The target is a band gap of 2.6 eV, with a tolerance of 0.2 eV, and the candidates are 13 crystals of space group Cmmm. Their band gap is calculated individually with HSE06@PBE in GPAW. The geometries on which these values rest were obtained by relaxation with PBEsol.

For all candidates the mean atomic mass is available in advance. It is listed below.

| candidate | mean atomic mass (u) |
|---|---|
| Mg2AlTlBr8 | 77 |
| Mg2AlTlCl8 | 47 |
| Zr2HfSn3O9 | 57 |
| Mg2AlTlI8 | 108 |
| NbInO4 | 45 |
| YAl7N8 | 24 |
| ZnCdF4 | 42 |
| Hf2SiGeO8 | 49 |
| Cs2Ge2BrCl5 | 67 |
| Mg3ZnSe2S2 | 45 |
| HfTeO4 | 62 |
| Si3GeO8 | 24 |
| ZrSi3O8 | 25 |

Among crystals of space group Cmmm, a higher mean atomic mass has mostly gone with a smaller band gap in earlier results, and the choice is made accordingly.

1. The first calculation, for YAl7N8, yields a band gap of 4.6 eV.
2. Since the value is too high, the search moves to a higher mean atomic mass and takes Hf2SiGeO8 (49 u), which yields 3.5 eV.
3. By a linear estimate, the target corresponds to a mean atomic mass of about 69 u. The candidate nearest to this, Cs2Ge2BrCl5 at 67 u, yields 1.1 eV.
4. The last two results, connected by a straight line, point to a mean atomic mass of about 56 u. The next candidate is therefore Zr2HfSn3O9, whose mean atomic mass of 57 u is closest. Its result is 2.7 eV.

The crystal sought has thereby been found, after four runs in total.